### Finding the biaxial strain in its plane that gives HfS2 (single layer) a chosen mean nearest-neighbour distance

The question is which biaxial strain in its plane gives HfS2 (single layer) a mean nearest-neighbour distance of 2.5355 Å, with a tolerance of 0.0020 Å. Runs with r2SCAN in VASP settle it. Our calculations admit no settings other than -1.5, 0, +1.5 and +3 %.

We begin at 0 % and obtain 2.5410 Å. The value so far is too high. Since stretching a crystal usually moves its atoms apart, the next run moves to -1.5 %, which gives 2.5287 Å. Both -1.5 % and 0 %, two adjacent settings, miss the tolerance, although their results enclose the target 2.5355 Å. The best available choice is 0 %, with 2.5410 Å. Linear interpolation between the two results gives about -0.7 % as the point where the target lies.